What strain along [11-20] under uniaxial stress puts the transverse strain of Li2TaNbO6 (R-3) at 0.355 %? Within 0.070 % is good enough. We try settings one by one with PET-MAD-S 1.6 in UPET. We can't pick any setting we like. We can run at -3, -1.5, +1.5 and +3 %, and only there.

At −3 %, the result is 0.692 %. That's our starting point. The last value was too high. We know a crystal that is stretched in one direction usually shrinks across it. That tells us the side to search. +1.5 % is next, and it gives −0.318 %.

Draw a straight line through the last two runs. It hits the target at about −1.5 %. The nearest setting we can use is −1.5 %. There we get 0.342 %. That is close enough to 0.355 %. The search is done after three runs.